# Setting the minimum optical phonon frequency of LuGa3 (Cu3Au type) by adjusting the strain along [111] under uniaxial stress

The aim is to find the strain along [111] under uniaxial stress at which the minimum optical phonon frequency of LuGa3 (Cu3Au type) equals 80.30 cm⁻¹ to within 0.60 cm⁻¹. I use PBE calculations carried out with the unnamed code. For this question I was limited to 0, +1.5, +3 and +4.5 %.

I begin at +3 %, where I find 84.45 cm⁻¹. This is too high, and a single run does not show which direction to take, so I run a second calculation at +1.5 %. It gives 88.20 cm⁻¹.

A linear estimate from the last two points gives about +4.7 %. I therefore run at +4.5 %, the nearest available setting, and get 80.56 cm⁻¹. The result agrees with 80.30 cm⁻¹ within the tolerance, which concluded the search. In total I made three runs.